## Target in-plane stress of In3Ag3SnSb (Pm): search over the biaxial strain in the (010) plane

At which biaxial strain in the (010) plane does In3Ag3SnSb (Pm) reach an in-plane stress of 0.8 GPa, within 0.1 GPa? This is answered with PBE calculations in VASP 6.6.1. Only the settings -2.4, -1.2, +1.2 and +2.4 % are available for calculation.

A first calculation at −2.4 % gives −0.7 GPa.

The search has so far given a value that is too low. We used the fact that more stretching needs more tensile stress to choose the next setting. That setting is −1.2 %. The result is −0.2 GPa.

The last two runs, joined by a straight line, point to about +1.2 %. The closest available setting, +1.2 %, gives 0.4 GPa.

A linear estimate from the last two runs places the target near +2.8 %. The run at +2.4 %, the nearest available setting, gives 0.8 GPa.

This run at +2.4 % gives 0.8 GPa, which meets the target of 0.8 GPa. The search took four runs.